Screening crystals of four elements for a specified Debye temperature

The search covers 14 crystals of four elements, of which one with a Debye temperature of 324.2 K, to within 10.0 K, is required. Each candidate is calculated individually with r2SCAN+D3(BJ) in VASP. For each candidate, the volume per atom has been determined in earlier calculations. These values are collected below.

```
candidate    structure  volume per atom (Å³)
AlGaIn2N4        P-42m                 12.98
AlGaInAs3         P3m1                 24.29
In3SbAsP          Imm2                 29.21
AlGaIn2As4        Pmm2                 25.15
AlGaInSb3         P3m1                 30.68
Al3BSb2As2        Amm2                 23.11
RbKGeF6           P3m1                 14.53
Al4Ga2Sb3P3         Pm                 24.26
AlGaIn2Sb4        Pmm2                 31.59
Al3GaSb2P2       P-4m2                 24.17
Ga3SbAsP          Imm2                 23.43
AlGaIn2P4         P3m1                 22.67
AlGaIn2Sb4        P3m1                 31.68
BaCaSn2O6        Fm-3m                 13.46
```

Previous results for crystals of four elements indicate that the Debye temperature is mostly lower where the volume per atom is larger. This relation informs the selection.

1. Al4Ga2Sb3P3 is calculated first and gives 364.5 K.
2. The result lies above the target. A candidate with a larger volume per atom is therefore selected, namely AlGaIn2As4, at 25.15 Å³, and its calculation yields 301.2 K.
3. Being too low, this value points to a crystal with a smaller volume per atom. AlGaInAs3, with 24.29 Å³, is calculated next and gives 321.6 K.

This identifies the crystal sought, and the search concludes after three runs.